An effective hole mass of 0.56 mₑ, to within 0.04 mₑ, is the aim of a search among 12 crystals of three elements. Candidates are calculated one at a time with PBE+D3(BJ) in VASP 6.6.1. The minimum direct gap of each candidate is known from earlier calculations and is listed below.

| candidate | minimum direct gap (eV) |
|---|---|
| LiNO3 (R3m) | 2.47 |
| LiAlBr4 (P-4m2) | 0.72 |
| Li4I3Cl (P3m1) | 4.39 |
| Mg4H2O5 (P-3m1) | 4.47 |
| SnSeS (P1) | 0.97 |
| LuYCl6 (C2) | 4.73 |
| Zr4Se3S5 (Cm) | 0.61 |
| InClO (Pmmn) | 2.59 |
| AlB7As8 (P-6m2) | 0.53 |
| AlB6N7 (Fmm2) | 3.68 |
| W3MoSe8 (Imm2) | 1.18 |
| Sb2Br5Cl (Amm2) | 2.87 |

It is known from earlier results for crystals of three elements that the effective hole mass is mostly larger when the minimum direct gap is larger. The search is directed accordingly. As the first candidate, Mg4H2O5 is calculated, and its effective hole mass comes out as 1.07 mₑ. As the value is too high, Sb2Br5Cl is calculated next, its minimum direct gap being smaller at 2.87 eV. The result is 1.37 mₑ. With Sb2Br5Cl, the search moves away from the target despite the rule of thumb, indicating that the minimum direct gap is not all that counts. Further candidates are considered. Since the target has been exceeded, AlB7As8 is chosen for its smaller minimum direct gap of 0.53 eV, and it gives 0.38 mₑ. With a straight line through the last two results, the target is placed at a minimum direct gap of about 0.96 eV. Of the candidates left, SnSeS is nearest, at 0.97 eV, and the result is 0.65 mₑ. From a linear estimate through the last two results, the target corresponds to a minimum direct gap of about 0.82 eV. The closest remaining candidate is LiAlBr4, with 0.72 eV, which yields 0.58 mₑ. With this result, the search is concluded. This crystal meets the target.